## Finding a crystal with a set minimum direct gap among crystals that contain oxygen

The task is to find, among 10 crystals that contain oxygen, a crystal whose minimum direct gap is 4.549 eV to within 0.100 eV. Each candidate is calculated separately using GPAW with PBE0@PBE. All structures were relaxed beforehand with PBEsol, and I kept them fixed for the calculations reported here. Here is the mean atomic mass of every candidate, known in advance.

| candidate | structure | mean atomic mass (u) |
|---|---|---|
| K2MgHfO4 | C2/m | 43.1 |
| GeC2O6 | C222 | 21.4 |
| BaSrZr2O6 | I-42m | 50.3 |
| LiHf2InO6 | Pmm2 | 57.5 |
| WO3 | P4/nmm | 58.0 |
| HfZn2PbO6 | R3 | 61.2 |
| Al2Ge2O7 | C2/c | 28.3 |
| LiNbZnO4 | P4_122 | 32.7 |
| AlInO3 | R3 | 38.0 |
| LaYHf2O7 | Imma | 63.3 |

Earlier results for crystals that contain oxygen indicate that the minimum direct gap tends to be smaller when the mean atomic mass is higher, so I chose candidates with this in mind.

Starting with WO3, I get 2.833 eV for the minimum direct gap. The value is too low. So the next pick is AlInO3, whose mean atomic mass is lower, at 38.0 u. It gives 4.940 eV. A straight line through the last two results puts the target at a mean atomic mass of about 41.7 u. Of the remaining candidates, K2MgHfO4 comes nearest (43.1 u), and it gives 6.415 eV. Against the rule of thumb, K2MgHfO4 took the result further from the target. The mean atomic mass is clearly not the only factor, and the search goes on. Since the result is too high, I moved to LiHf2InO6, whose mean atomic mass is higher at 57.5 u. The result is 4.600 eV. This crystal is the one that matches the target of 4.549 eV, so the search is complete.